The aim is to find the biaxial strain in the (001) plane at which the volume per atom of Si2GeN4 (Pm) reaches 11.273 Å³, within 0.020 Å³. This is determined by a series of PET-MAD-S 1.6 calculations in UPET. Calculations are available only at the following settings: 0, +1, +2 and +3 %.

The search begins at 0 %, where the result is 10.992 Å³.

The result up to this point is too low. Given that stretching a crystal usually gives it more volume, the setting +2 % is examined next. It gives 11.269 Å³.

The result lies within the tolerance, so the search is concluded.